We want to find the biaxial strain in the (001) plane at which Al4As3P (Pmm2) has a volume per atom of 23.576 Å³, within 0.040 Å³. To find it, we use calculations with RPBE, carried out in VASP. Calculations are available only at the following settings: 0, +0.75, +1.5 and +2.25 %.

Our starting point is +0.75 %, which gives 23.490 Å³.

The value so far is too low. Since stretching a crystal usually gives it more volume, the next setting should lie on the side this indicates, so we try +2.25 %. It gives 23.853 Å³.

The target lies between the results at +0.75 % and +2.25 %, so the next run is at +1.5 %, between the two. It gives 23.674 Å³.

The results for +0.75 % and +1.5 % enclose the target of 23.576 Å³. These two settings are neighbours, so there is nothing in between to try, and neither result lies within the tolerance. The closest result is the one for +0.75 %, namely 23.490 Å³. On a straight line between the two, the target corresponds to roughly +1.10 %.